Using PBE in VASP, we searched for the biaxial strain in the (001) plane at which BN (zinc blende) has a band gap of 4.39 eV, within 0.02 eV. Only -2.4, -1.6, -0.8 and 0 % are available as settings for the runs.

A first calculation at -2.4 % yields 4.17 eV.
Since the first run used an extreme setting and came out too low, the search could only continue in one direction. -1.6 % was next and gave 4.27 eV.
A straight line through the last two runs points to about -0.64 %. The run at -0.8 %, the nearest setting, gives 4.36 eV.
The target was not yet reached, so we went on to 0 %. It gives 4.45 eV.
The search ended without a setting that meets the tolerance. The results for the neighbouring settings -0.8 % and 0 % bracket the target of 4.39 eV, yet both miss it. -0.8 % comes closest, at 4.36 eV. A linear fit between the two points crosses the target at about -0.53 %.